# Picking from crystals that contain zinc a crystal with the right maximum zone-centre phonon frequency without LO shift

The question was which of 11 crystals that contain zinc has a maximum zone-centre phonon frequency without LO shift of 975.0 cm⁻¹, to within 20.0 cm⁻¹. I calculated the maximum zone-centre phonon frequency without LO shift for one candidate at a time with PET-OMat-S in UPET. For each candidate, the mean nearest-neighbour distance is known from earlier work, and I've listed it below.

| candidate | structure | mean nearest-neighbour distance (Å) |
|---|---|---|
| MgZnSe2 | R-3m | 2.7098 |
| ZnPbTe2 | P3m1 | 2.8248 |
| ZrHfZn6 | I4mm | 2.7650 |
| NbZnNi2 | P4/mmm | 2.5708 |
| ZnSiN2 | P3m1 | 1.7938 |
| Ti2ZnSi | Pmmm | 2.7425 |
| Zn3Cd3SeS5 | P3m1 | 2.4220 |
| MgZnO2 | P-6m2 | 2.0299 |
| ZnCdW2O8 | P2 | 1.9345 |
| NaScZn4P4 | P2/m | 2.4729 |
| ZnCdSn2O4 | Cm | 2.0631 |

I chose candidates with one trend in mind: in earlier results for crystals that contain zinc, those with a larger mean nearest-neighbour distance tend to have a lower maximum zone-centre phonon frequency without LO shift. The first candidate was NbZnNi2, with a maximum zone-centre phonon frequency without LO shift of 243.6 cm⁻¹. The value falls short, which calls for a smaller mean nearest-neighbour distance. ZnCdW2O8, with 1.9345 Å, gave 836.2 cm⁻¹. With the result too low, I turned to ZnSiN2, which has a smaller mean nearest-neighbour distance (1.7938 Å), and obtained 976.3 cm⁻¹. This crystal fits the target, so no further candidates needed checking.